Target elastic constant C13: 39.56 GPa, within 2.00 GPa. Candidates: 10 crystals that contain strontium. Calculated one by one, MACE-MPA-0, MACE 0.3.16.

Each candidate already has a calculated mean nearest-neighbour distance. The values are below.

```
candidate           mean nearest-neighbour distance (Å)
SrGeCO (P3m1)                                     2.076
SrMgCuAs2 (P3m1)                                  2.704
Sr4As2O (I4/mmm)                                  2.748
Sr3SnSe (P3m1)                                    3.229
SrHfAl2O6 (P4/mmm)                                1.994
SrPbO2 (P-3m1)                                    2.591
BaSrIrO4 (I4mm)                                   2.190
BaSrO4 (I422)                                     1.925
SrTiN2 (P4/nmm)                                   2.102
BaSrMg4Bi4 (P-3m1)                                3.076
```

Earlier results on crystals that contain strontium: as the mean nearest-neighbour distance rises, the elastic constant C13 mostly falls. A larger mean nearest-neighbour distance usually means a lower elastic constant C13. This guides which candidate to try.

1. Run 1 is BaSrMg4Bi4. Its elastic constant C13 comes out at 22.23 GPa.
2. This is below the target, so a crystal with a smaller mean nearest-neighbour distance is next: Sr4As2O, with 2.748 Å. It gives 26.01 GPa.
3. Under target, so smaller mean nearest-neighbour distance next. Candidate SrPbO2, mean nearest-neighbour distance 2.591 Å. Result: 34.86 GPa.
4. Too low a result points to a smaller mean nearest-neighbour distance, and BaSrIrO4, at 2.190 Å, is calculated next, yielding 75.24 GPa.

Result: none. Wanted a crystal with a mean nearest-neighbour distance between 2.190 Å and 2.591 Å. This follows from the results so far and the rule that guided the search. No remaining candidate has a value there. SrPbO2 was nearest, at 34.86 GPa.